## Locating the biaxial strain in the (100) plane at which Ta3NbO10 (Cm) reaches a target strain normal to the plane

Using PBEsol in VASP 6.6.1, we look for the biaxial strain in the (100) plane at which the strain normal to the plane of Ta3NbO10 (Cm) equals 1.883 % to within 0.200 %. For this question the available settings are -1.5, -0.75, +0.75 and +1.5 %. Intermediate values cannot be run.

We start at +0.75 % and obtain −0.675 %.
The result so far is too low, and a crystal that is stretched in a plane usually gets thinner across it. On that basis the search continues with −1.5 %, which returns 1.899 %.
This is within the tolerance, so the search ends here.